Searching over the share of Te replaced by S for a wanted Young's modulus in YTlTe2 (R-3m)

The question is at what share of Te replaced by S the Young's modulus of YTlTe2 (R-3m) equals 61.97 GPa, give or take 0.30 GPa. Each run is a PBEsol calculation in VASP 6.6.1. Keep in mind that runs are restricted to 0, 25, 50, 75 and 100 %.

At 75 %, the result is 62.69 GPa. That is too high. One run alone does not tell which way to go, so the next is at 25 %. It gives 54.66 GPa. Now the target is bracketed by 25 % and 75 %. A run at 50 % gives 61.39 GPa. Between 50 % and 75 % there are no other settings, and the target of 61.97 GPa lies between their results. Neither result is within the tolerance, so no setting fits. The best we have is 50 %, giving 61.39 GPa. A linear estimate places the target near 61 %.

Below is a summary of the runs, in the sequence they were carried out.

| share replaced (%) | Young's modulus (GPa) |
|---|---|
| 75 | 62.69 |
| 25 | 54.66 |
| 50 | 61.39 |